Goal of this search: a lattice parameter a of 5.51 Å for GeBiSbSe4 (I-4m2), with a tolerance of 0.01 Å. The setting varied is pressure. Calculations use PBEsol in GPAW 26.7.0. For this search, the available settings are 0, 2, 4 and 8 GPa. Values in between cannot be calculated.

We start at 0 GPa. The result is 5.71 Å. Our value is too high. Because pressure usually shortens the lattice parameters, the search moves toward 4 GPa. That run gives 5.60 Å. A straight line through the last two runs reaches the target near 7.3 GPa. The closest available setting is 8 GPa. It gives 5.52 Å. That is close enough to 5.51 Å. The search stops after three runs.